### Fe3Ni3Pt2 (Pmmm): finding the biaxial strain in the (010) plane that gives the wanted mean nearest-neighbour distance

At what biaxial strain in the (010) plane does the mean nearest-neighbour distance of Fe3Ni3Pt2 (Pmmm) reach 2.548 Å, within 0.002 Å? We answer this with PBEsol calculations in VASP. Keep the available settings in mind. They are -1, -0.5, 0, +0.5 and +1 %, and nothing in between.

The first try is at +0.5 %, and it gives 2.570 Å.

The last value was too high. Since stretching a crystal usually moves its atoms apart, the right move is toward -0.5 %. The result there is 2.548 Å.

That falls within the tolerance. We are done after two runs.